This search aimed to find, among 9 crystals of space group I4mm, one whose elastic constant C12 came within 3.00 GPa of 75.41 GPa. Each candidate was calculated in turn with MACE-MPA-0 using MACE 0.3.16. Before the search, the volume per atom of every candidate was available from earlier work, and these values were tabulated as follows.

| candidate | volume per atom (Å³) |
|---|---|
| ScBiSO2 | 15.897 |
| Ba3TaRhO7 | 15.577 |
| ZrHfMoN3 | 11.511 |
| AlCoCu | 11.819 |
| FeCoPt | 13.130 |
| CoNi2Mo2 | 12.755 |
| CoNiPd | 12.580 |
| ZrHf3CN3 | 11.917 |
| CoNiPtSi6 | 14.207 |

Earlier results for crystals of space group I4mm showed that those with a larger volume per atom mostly had a lower elastic constant C12, and this guided the choice of candidates.

Starting with ZrHfMoN3, the elastic constant C12 was found to be 249.50 GPa. Since the result was too high, the next candidate was chosen with a larger volume per atom. This was ScBiSO2 (15.897 Å³), which gave 58.55 GPa. A straight line through the last two results placed the target at a volume per atom of about 15.510 Å³. Of the remaining candidates, Ba3TaRhO7 came nearest, with 15.577 Å³, and gave 74.05 GPa. The search therefore ended with this crystal, which came within the tolerance of the target.